**Finding a crystal with a given ionisation energy among films that contain magnesium**

Aim of this series: pick out, from 11 films that contain magnesium, a crystal with an ionisation energy of 6.33 eV within 0.07 eV, calculating one candidate at a time with LDA in GPAW.

Known from previous calculations, the band gap of the candidates was as follows.

```
candidate	crystal structure	film	band gap (eV)
MgGeN2(100)	Pna2_1	10.9 Å	1.43
MgSnO3(0001)	R-3	13.9 Å	3.06
MgSnSeS(11-20)	R3m	7.8 Å	1.22
MgCd2Sn3O9(0001)	–	15 Å, Mg at the surface	1.68
MgSiO3(001)	Pnma	7.1 Å	3.47
MgS(10-10)	wurtzite	13.9 Å	3.15
MgZn3O4(11-20)	P3m1	6.4 Å	1.80
MgZnO2(11-20)	R-3m	8.9 Å	1.20
MgCdO2(001)	–	8 Å, Cd at the surface	0.19
Mg2SO(001)	–	8 Å, S at the surface	0.40
MgZn2TeS2(010)	–	12 Å, Te at the surface	1.10
```

Among films that contain magnesium, a larger band gap had mostly gone with a higher ionisation energy in earlier results. The search was steered by this.

The search began with MgSiO3(001). Result: 6.98 eV. Result too high. Moved to a smaller band gap with MgSnO3(0001) (3.06 eV): 6.31 eV. The value fell within the tolerance, so the search ended with this crystal.